Calculations with PBE in the unnamed plane-wave code are used to find at which thickness of a hydrogen-capped film with (11-20) faces the electron affinity of SiGe3 (R3m) comes to 3.584 eV, within 0.010 eV. Calculations can be done at 6, 8, 10 and 12 Å only.

The first run, at 6 Å, gives 3.333 eV.
The first run was at an end of the available range, and the result came out too low. This leaves settings on one side only. The next choice is 10 Å, which gives 3.591 eV.
The target is met within the tolerance, and the search is complete.